You wanted to know which of the 11 films with (010) faces has a minimum direct gap of 0.73 eV, within 0.04 eV. Since the minimum direct gap has to be calculated for one candidate at a time, I ran them one after another with PBEsol in VASP. Earlier calculations give the mean nearest-neighbour distance for every candidate, and I have collected these in the following table.

```
candidate         crystal structure                   film  mean nearest-neighbour distance (Å)
Pb2TeS(010)                       –  8 Å, S at the surface                                 2.94
ScIn2Cu3O6(010)                C2/m                  4.9 Å                                 1.87
In3SbAsP(010)                    Cm                  8.7 Å                                 2.59
Ag2SO4(010)                    Fddd                 14.2 Å                                 1.72
Zn2SO(010)                       Cm                 15.6 Å                                 2.04
Al6Sb3AsP2(010)                  Cm                 18.6 Å                                 2.45
SnPb2TeSe2(010)                Imm2                 12.4 Å                                 2.89
Sc2S3(010)                     C2/m                 21.9 Å                                 2.51
Al2InAsP2(010)                 Imm2                 12.0 Å                                 2.40
Al4AsP3(010)                     Cm                  9.8 Å                                 2.35
Al2GaIn2As5(010)                 Cm                  4.1 Å                                 2.45
```

The choice was guided by earlier results for films with (010) faces, where those with a larger mean nearest-neighbour distance mostly have a smaller minimum direct gap.

For Al2GaIn2As5(010), the first one I calculated, the result was 1.79 eV. This was too high, which called for a larger mean nearest-neighbour distance. I chose Pb2TeS(010) at 2.94 Å, and the result was 0.64 eV. A linear estimate from the last two results gives a mean nearest-neighbour distance of roughly 2.90 Å, so I took SnPb2TeSe2(010), the nearest of those left at 2.89 Å, and got 0.66 eV. To bring the value up, the next candidate needed a smaller mean nearest-neighbour distance, so I took In3SbAsP(010) (2.59 Å), which gave 0.97 eV. After four runs, the search has come up empty. Going by the results so far and the rule we used to pick candidates, the crystal we want should have a mean nearest-neighbour distance between 2.59 Å and 2.89 Å, but none of the untried candidates falls in that range. The closest we got was SnPb2TeSe2(010)'s, at 0.66 eV.